Calculations with MACE-MPA-0 in MACE are carried out on 13 crystals that contain phosphorus, one at a time, to find one with a mean nearest-neighbour distance of 1.82 Å, within 0.04 Å.

Each candidate is listed below together with its mean atomic mass, which is already known.

| candidate | mean atomic mass (u) |
|---|---|
| Al2BiP (R3m) | 73 |
| Ga3AsPN (P3m1) | 55 |
| Ga3As2P (I-4m2) | 65 |
| Sr2ZrHfP4 (Cmmm) | 71 |
| Li2TaPO6 (R3) | 32 |
| In3P2N (Pm) | 70 |
| NbP (WC type) | 62 |
| Sr2SnBiP2 (P4mm) | 94 |
| BaCo2AsPO8 (R3) | 38 |
| Al3AsP2O12 (C2) | 23 |
| Re3P (I-42m) | 147 |
| Al2Ga2PN3 (Pmm2) | 33 |
| AlGa2InP2N2 (P2) | 46 |

Among crystals that contain phosphorus, a higher mean atomic mass has mostly been found together with a larger mean nearest-neighbour distance in earlier results, and the search is directed accordingly.

Starting with Ga3AsPN, the result obtained is 2.21 Å.

The value lies above the target. The search therefore moves to Al3AsP2O12, whose mean atomic mass of 23 u is lower, and obtains 1.62 Å.

From the last two results, a linear estimate indicates a mean atomic mass of approximately 34 u. The next candidate is therefore Al2Ga2PN3 (33 u), with the result 1.99 Å.

The straight line through the two latest results reaches the target at a mean atomic mass near 28 u. Li2TaPO6, whose mean atomic mass of 32 u is the closest among those left, gives 1.81 Å.

The value agrees with the target of 1.82 Å within the tolerance, so this crystal is the one being looked for.